Using SCAN in VASP 6.6.1, I went through 11 crystals that contain phosphorus one at a time to find one with an effective hole mass of 0.09 mₑ, allowing 0.01 mₑ. The table below lists the band gap of each candidate, taken from earlier calculations.

```
candidate        band gap (eV)
Al2AsP (Pmn2_1)           2.02
InB2PN2 (P3m1)            0.63
AlInAsP (P3m1)            1.24
Al4InP5 (R3m)             1.40
GaB3P4 (P-43m)            0.71
YAlAsP (R3m)              1.72
AlTlAsP (R3m)             0.39
Mg2PI (P3m1)              2.54
Al6Sb3As2P (Cm)           0.80
BP (wurtzite)             1.23
InBAsP (Pmn2_1)           0.48
```

Among crystals that contain phosphorus, earlier results showed band gap and effective hole mass mostly rising together: a larger band gap usually meant a larger effective hole mass. This guided the choice. My first pick was InB2PN2, with a result of 0.33 mₑ. The result was above the target, so the next candidate needed a smaller band gap. I chose AlTlAsP (0.39 eV), which gave 0.09 mₑ. With this crystal inside the tolerance, the search was complete after two runs.